To see at which biaxial strain in the (0001) plane In4CdP4S (R3m) attains a density of 4.442 g/cm³, within 0.010 g/cm³, we run a sequence of calculations with PET-OMat-S in UPET. It is worth stating the constraint explicitly: the only settings available for runs are -1, 0, +1 and +2 %.

We begin at 0 % and obtain 4.571 g/cm³. The value so far is too high. Since stretching a crystal usually lowers its density, the next setting should lie on the side this indicates, and so we take +1 %, which gives 4.508 g/cm³. If we draw a straight line through the last two points, it meets the target near +2.0 %. We take +2 %, the closest setting we have, and obtain 4.444 g/cm³. The result is close enough to the target of 4.442 g/cm³, and no further runs are needed.